Here we search for the biaxial strain in the (0001) plane that brings the density of GaIn4Sb2P3 (R3m) to 5.17 g/cm³ within 0.01 g/cm³, using PET-MAD-S 1.6 in UPET. Only -1.5, -0.75, 0, +0.75 and +1.5 % can be chosen as settings for a run.

Our first calculation is at 0 %. It gives 5.11 g/cm³.

So far the result is too low. We know that stretching a crystal usually lowers its density, and this tells us which side to move to. The next setting is −1.5 %, and it gives 5.22 g/cm³.

The linear estimate from the two latest results is about −0.82 %. The closest setting to that is −0.75 %, which gives 5.17 g/cm³.

This is close enough to 5.17 g/cm³, so the search is complete after three runs.

All the runs above appear in the table below, in the order in which they were performed.

| strain (%) | density (g/cm³) |
|---|---|
| 0 | 5.11 |
| −1.5 | 5.22 |
| −0.75 | 5.17 |